Exercise: tuning the maximum zone-centre phonon frequency without LO shift of WMoO4 (P-6m2) through the strain along [1-100] under uniaxial stress

The task is to find the strain along [1-100] under uniaxial stress that brings the maximum zone-centre phonon frequency without LO shift of WMoO4 (P-6m2) to 723.55 cm⁻¹, within 0.50 cm⁻¹. Each run is a calculation with PBE+D3(BJ) in VASP. The calculations are limited to the settings -1, -0.5, 0, +0.5 and +1 %.

We begin at 0 %. The result is 718.97 cm⁻¹. We are below the target. To find the direction, we make a second run at +1 %. It yields 713.82 cm⁻¹. The linear estimate is -0.89 %. Of the available settings, -1 % is nearest. It yields 723.68 cm⁻¹. The value matches the target within the tolerance. The search is complete after three runs.

The next table summarizes the runs described so far. They are listed in the order in which they were carried out.

| strain (%) | max. phonon at Γ, no LO shift (cm⁻¹) |
|---|---|
| 0 | 718.97 |
| 1 | 713.82 |
| -1 | 723.68 |